### Crystals that contain scandium screened for a given band gap

The task was to find which of 12 crystals that contain scandium had a band gap of 1.72 eV, within 0.20 eV. The band gap was calculated with PBEsol in SIESTA 5.4.2 for one candidate at a time. Structural relaxation had been carried out earlier with LDA, and the relaxed structures were used as given. The following table lists the mean atomic mass, already known for each candidate.

\begin{tabular}{lrr}
\hline
candidate & structure & mean atomic mass (u) \\
\hline
ScInSe2 & I4/mcm & 79.43 \\
LaScO3 & Pnma & 46.37 \\
ScIn3O6 & R3 & 48.54 \\
ScNbO4 & P-4m2 & 33.64 \\
Sc2GaPO7 & Cm & 27.51 \\
La2YScO6 & P4/mmm & 50.77 \\
ScZrInCo2 & Cmmm & 73.77 \\
KScO2 & R-3m & 29.01 \\
ScRuGe & P-62m & 72.89 \\
LaSc3N & Pm-3m & 57.56 \\
La2ScTiO6 & P4/mmm & 46.66 \\
LaY2ScSi4O14 & C2 & 31.73 \\
\hline
\end{tabular}

For crystals that contain scandium, earlier results had shown that the mean atomic mass and the band gap mostly moved in opposite directions, with a higher mean atomic mass giving a smaller band gap. We relied on this when choosing.

ScZrInCo2 was taken first, and its band gap came out at 0.00 eV.

The result was below the target, and we moved to a lower mean atomic mass with LaSc3N (57.56 u), which gave 0.00 eV.

Because the last result was too low, LaScO3, with a lower mean atomic mass of 46.37 u, was calculated next and gave 3.95 eV.

Drawing a straight line through the last two results gave a mean atomic mass of about 52.69 u for the target. We chose La2YScO6, whose mean atomic mass of 50.77 u was nearest among those left, and obtained 1.75 eV.

With 1.75 eV, La2YScO6 met the target, and the search ended after four runs.